Finding the strain along [010] under uniaxial stress that gives Li3VO4 (Pmn2_1) a chosen uniaxial stress

Runs with PBE in VASP 6.6.1 are used to find the strain along [010] under uniaxial stress that brings the uniaxial stress of Li3VO4 (Pmn2_1) to -0.66 GPa, within 0.10 GPa. The choice is limited to -1.6, -0.8, +0.8 and +1.6 %, since runs are possible only there.

At +1.6 %, the first run gives 1.39 GPa. +0.8 % comes next and gives 0.70 GPa. It was chosen because the value so far is too high and more stretching needs more tensile stress. By a straight line through the last two points the target lies at about -0.78 %. The run at -0.8 %, nearest to it, gives -0.72 GPa. This meets the target of -0.66 GPa within the tolerance after three runs.